We look for the pressure that brings the mean nearest-neighbour distance of GaB3N4 (Imm2) to 1.491 Å, allowing a tolerance of 0.001 Å. The calculations use r2SCAN+D4 in VASP 6.6.1. Since calculations could be done at 0, 2, 4, 6 and 8 GPa only, the question must be answered among these values.

At 0 GPa, the starting point, the result is 1.501 Å. At present the result is too high. We know that pressure usually brings the atoms closer together, and this points towards 4 GPa. That setting gives 1.495 Å.

A straight line through the last two runs reaches the target at about 6.7 GPa. The nearest available setting is 6 GPa, which gives 1.493 Å. Drawing a straight line through the last two results, we expect the target near 8.0 GPa. We therefore run at 8 GPa, the closest available setting, and obtain 1.491 Å. We have thus reached 1.491 Å within the tolerance, and the search finishes here.

Here, in the order they were made, are all the runs discussed above.

```
pressure (GPa)  mean nearest-neighbour distance (Å)
0                                             1.501
4                                             1.495
6                                             1.493
8                                             1.491
```